A mean nearest-neighbour distance of 1.995 Å, within 0.020 Å, is sought among 14 crystals that contain oxygen. Candidates are calculated one after another with MACE-MPA-0 in MACE. For all candidates, the mean atomic mass is known in advance. The values are as follows.

| candidate | mean atomic mass (u) |
|---|---|
| CuSiO3 (R32) | 27.9 |
| NaNb2O5 (Cmmm) | 36.1 |
| InCuO (P4_222) | 64.8 |
| MnBiO3 (P4mm) | 62.4 |
| Pb2BiAsO6 (P4/mmm) | 79.4 |
| Zn3TeO2 (Cmc2_1) | 59.3 |
| Mg2GeSn2O8 (C2/m) | 37.4 |
| TiFeBi2O6 (Amm2) | 61.8 |
| Li2In2SiGe3O12 (P1) | 34.1 |
| Ca4Se3SO12 (Pm) | 31.1 |
| ZrHfCd2O6 (R3) | 59.1 |
| GaInBi2O6 (P-3m1) | 69.8 |
| SrCaTi2O6 (P4/mmm) | 31.9 |
| SrLi8MgB4O12 (P2/m) | 15.5 |

In crystals that contain oxygen, the mean atomic mass and the mean nearest-neighbour distance mostly rise together, as earlier results show. Those with a higher mean atomic mass thus tend to have a larger mean nearest-neighbour distance. This guided the search.

1. First, Pb2BiAsO6 is tried. It gives a mean nearest-neighbour distance of 2.179 Å.
2. This exceeds the target. Zn3TeO2 is chosen next, since its mean atomic mass of 59.3 u is lower. The result is 2.134 Å.
3. The result is above the target. So the next candidate has a lower mean atomic mass: Mg2GeSn2O8, at 37.4 u. It gives 1.983 Å.

The crystal meets the condition. The search took three runs.